# Finding the biaxial strain in the (100) plane for a set volume per atom in LiLa2RuO6 (P2_1/c)

This entry finds the biaxial strain in the (100) plane at which the volume per atom of LiLa2RuO6 (P2_1/c) reaches 12.499 Å³, within 0.020 Å³. Calculations with PET-OMat-S in UPET supply each value. Only the settings -1.5, -0.75, 0, +0.75 and +1.5 % are available for this search.

Starting at 0 %, the calculation gives 12.607 Å³. So far the result is too high, and stretching a crystal usually gives it more volume. The next run therefore uses −1.5 % and yields 12.371 Å³.

A linear estimate from the last two runs puts the target near −0.69 %. The run at −0.75 %, the closest setting available, gives 12.487 Å³. This result is close enough to 12.499 Å³, and the search ends after three runs.